The question here is at which biaxial strain in the (11-20) plane the mean nearest-neighbour distance of Zn3CdSe2S2 (R3m) reaches 2.429 Å, within 0.003 Å. It is answered with MACE-MPA-0 calculations in MACE. For this question the available runs cover -1.2, 0, +1.2 and +2.4 % only.

The first run, at 0 %, gives 2.424 Å. So far the result is too low. It is known that stretching a crystal usually moves its atoms apart, so +2.4 % is the natural next step, and it gives 2.449 Å. With the target bracketed by the runs at 0 % and +2.4 %, a setting in between, +1.2 %, is chosen, and it yields 2.437 Å. Between the neighbouring settings 0 % and +1.2 % the result passes the target of 2.429 Å, but neither of them lands within the tolerance. The best available is 0 %, which gives 2.424 Å, and a straight line drawn between the two results meets the target at about +0.5 %.

The runs described above are listed in the table below in the order in which they were made.

| strain (%) | mean nearest-neighbour distance (Å) |
|---|---|
| 0 | 2.424 |
| 2.4 | 2.449 |
| 1.2 | 2.437 |